Search over the strain along [111] under uniaxial stress for a target volume per atom of Na2Te (antifluorite)

The aim of this part was to find the strain along [111] under uniaxial stress at which the volume per atom of Na2Te (antifluorite) reached 32.843 Å³, within 0.020 Å³. To answer this, calculations were run with PBE in VASP. Because runs were possible at 0, +0.8, +1.6 and +2.4 % only, the search was restricted to this set of settings.

At 0 %, the first calculation gave 32.703 Å³. At this point the value was too low. From physics, stretching a crystal usually gives it more volume. Following this, +0.8 % was run next and gave 32.839 Å³. The result was within the tolerance, and the search ended here after two runs.